## Matching the band gap of Mg2ZnO3 (C2/m) to a target value through the share of Mg replaced by Cd

At which share of Mg replaced by Cd does the band gap of Mg2ZnO3 (C2/m) come to 2.7 eV, within 0.1 eV? This is determined with PBEsol in VASP 6.6.1. No settings other than 0, 25, 50 and 100 % were considered in the runs.

The first calculation, at 50 %, results in 0.9 eV. As the result is too low and its dependence on the setting is not yet known, 25 % is tried as a second point. It yields 1.4 eV. The direction was correct, though the target was not yet reached. At 0 %, further along, 2.7 eV is obtained. With this, the tolerance is satisfied. In total, three runs were made.

The complete sequence of runs is given in the table below.

\begin{tabular}{lr}
\hline
share replaced (\%) & band gap (eV) \\
\hline
50 & 0.9 \\
25 & 1.4 \\
0 & 2.7 \\
\hline
\end{tabular}